Out of 12 cadmium-doped crystals, we want the one with a substitution energy of 2.488 eV, within 0.090 eV. Calculations use MACE-MPA-0+D3(BJ) in MACE and treat one candidate at a time. Earlier calculations give the change in volume per atom of each candidate, as listed in the table below.

```
candidate      crystal structure                                                                defect  change in volume (%)
GaIn2Se3                      P1                                            Cd-doped, cell of 36 atoms                  1.17
ScGaBi2O6                     R3                                            Cd-doped, cell of 40 atoms                 -1.21
As2S3                     P2_1/c                                            Cd-doped, cell of 40 atoms                 -0.59
GaIn3Se3S                   P3m1    Cd-doped, +3% biaxial strain in the (0001) plane, cell of 32 atoms                 -0.13
GaIn3Se2S2                  P3m1    Cd-doped, −3% biaxial strain in the (0001) plane, cell of 32 atoms                  0.32
Al2Ga3As5                    R3m                                            Cd-doped, cell of 30 atoms                  1.69
GaInTe2                    P-6m2                                            Cd-doped, cell of 32 atoms                 -0.23
Zn2GaNO2                  Cmc2_1                                            Cd-doped, cell of 36 atoms                  1.95
RbAlF4                    P4/mbm                                            Cd-doped, cell of 24 atoms                 12.49
GaInSe2                    P-3m1  Cd-doped, −1.2% biaxial strain in the (0001) plane, cell of 32 atoms                  0.58
AlGa3In2SbAs5                 Cm                                            Cd-doped, cell of 36 atoms                 -0.31
Al2AsP                      P3m1                                            Cd-doped, cell of 36 atoms                  1.26
```

In earlier work on cadmium-doped crystals, crystals with a larger change in volume per atom mostly had a higher substitution energy. We rely on this trend, within cadmium-doped crystals, to pick the next candidate.

For Cd-doped AlGa3In2SbAs5, the first crystal we calculate, the substitution energy is 0.242 eV. The result is below target, so Cd-doped Zn2GaNO2, with a larger change in volume per atom of 1.95 %, is next. It gives 2.529 eV. So this is the crystal we were looking for.